Using VASP with PBEsol, a series of runs for TiB2 (P6/mmm) was made to locate the share of Ti replaced by Sc that gives a transverse speed of sound of 7.44 km/s to within 0.02 km/s. At 0, 33.3, 66.7 and 100 %, and at no other setting, runs could be performed.

At 66.7 %, the initial value is 7.49 km/s.

Because the value is too high and one point alone gives no direction, the next run is placed at 33.3 %. It yields 7.65 km/s.

Going the other way, to 100 %, yields 7.37 km/s.

Although 7.44 km/s falls between the results for the neighbouring settings 66.7 % and 100 %, neither comes within the tolerance. Of the two, 66.7 % is closer, giving 7.49 km/s. Interpolating linearly between them places the target at about 81 %.